**Crystals of space group I4/mmm selected by elastic constant C11**

This section identifies which of 9 crystals of space group I4/mmm has an elastic constant C11 of 384.05 GPa, within 20.00 GPa. The elastic constant C11 is calculated for one candidate at a time with MACE-MPA-0 in MACE 0.3.16.

From earlier calculations, the candidates have the following values of mean nearest-neighbour distance.

```
candidate    mean nearest-neighbour distance (Å)
Nb2MoCN2                                   2.122
Ca3Ru2O7                                   2.079
TaMo2                                      2.750
Zr3Hf2N5                                   2.265
KFe2Sb2                                    2.774
Fe2Co6NiSi3                                2.404
Nb3Ni4                                     2.595
Bi2SO2                                     2.500
CsLaBi                                     3.618
```

Earlier calculations on crystals of space group I4/mmm indicate that mean nearest-neighbour distance and elastic constant C11 mostly move in opposite directions: a larger mean nearest-neighbour distance usually accompanies a lower elastic constant C11. The candidates are chosen accordingly.

1. The initial calculation, for Nb3Ni4, yields 182.11 GPa.
2. A result below the target calls for a crystal with a smaller mean nearest-neighbour distance. The next candidate, Nb2MoCN2 (2.122 Å), gives 458.97 GPa.
3. By a linear estimate, the target corresponds to a mean nearest-neighbour distance of about 2.250 Å. Zr3Hf2N5, whose mean nearest-neighbour distance of 2.265 Å is nearest among the remaining candidates, yields 420.59 GPa.
4. A straight line through the last two results places the target at a mean nearest-neighbour distance of about 2.401 Å. Of the remaining candidates, Fe2Co6NiSi3 comes closest (2.404 Å) and gives 386.96 GPa.

The result matches the target of 384.05 GPa within the tolerance, so this is the crystal that was looked for.